The share of As replaced by P needed for a set volume per atom of Zn2AsBr (P2)

Search over share of As replaced by P for Zn2AsBr (P2), target volume per atom 21.88 Å³ within 0.08 Å³, using PBEsol in VASP. Only 0, 33.3, 66.7 and 100 % are available as settings.

The first setting, 100 %, gives 20.77 Å³. With the first run at an end of the range and its value too low, only one direction is left. Running 33.3 % gives 21.86 Å³. The target of 21.88 Å³ is met within tolerance, so the search stops here.